## Finding the biaxial strain in the (001) plane that gives VB (Cmcm) the wanted density

The question is at which biaxial strain in the (001) plane the density of VB (Cmcm) reaches 5.51 g/cm³, within 0.01 g/cm³. I answer it with PBE calculations in VASP. I can run the calculation at -0.75, 0, +0.75 and +1.5 % and at no other setting.

At 0 % the result is 5.64 g/cm³.

The value so far is too high. Since stretching a crystal usually lowers its density, I moved to +0.75 %, which gave 5.57 g/cm³.

A straight line through the last two runs reaches the target at about +1.39 %. The nearest available setting is +1.5 %, which gives 5.51 g/cm³.

The result is within tolerance of the target, so no further runs are needed. Total: three runs.